The aim is to find which of 14 crystals that contain phosphorus has a minimum direct gap of 0.25 eV, to within 0.05 eV. The minimum direct gap is calculated with LDA in GPAW, one candidate at a time. Each structure had first been relaxed with PBE.

The table below gives the known mean atomic mass of each candidate.

```
candidate,mean atomic mass (u)
B2PN (P3m1),17
Ga4B3P7 (Cm),38
Mg3P2 (Pn-3m),27
Al2GaBP4 (Cm),32
InP (R-3m),73
FePCl (Pmn2_1),41
AlGa4P5 (Imm2),46
LiP5 (Pna2_1),27
Al4SbAsP2 (Cm),46
Al2GaAs2P (P3m1),51
Ga2AsP (R3m),61
Al3GaSbAs2P (Amm2),57
Bi2AsPO8 (C2),54
Al3In3As5P (P3m1),69
```

For crystals that contain phosphorus, previous results indicate that the mean atomic mass and the minimum direct gap tend to move in opposite directions, a higher mean atomic mass mostly accompanying a smaller minimum direct gap. The next candidate is chosen with this in mind.

1. For B2PN, the first candidate, the minimum direct gap comes out at 1.01 eV.
2. This is too high, so the next candidate has a higher mean atomic mass: Al2GaBP4, with 32 u. It gives 0.71 eV.
3. A straight line through the last two results puts the target at a mean atomic mass of about 55 u. Of the candidates left, Bi2AsPO8 comes closest (54 u), and it gives 3.43 eV.
4. The result for Bi2AsPO8 moved away from the target, against the rule of thumb, so mean atomic mass is not all that counts. The search continues. Since the result exceeds the target, InP is chosen next for its higher mean atomic mass of 73 u. Its value is 0.25 eV.

The search therefore ends here, after four runs, with this crystal as the answer.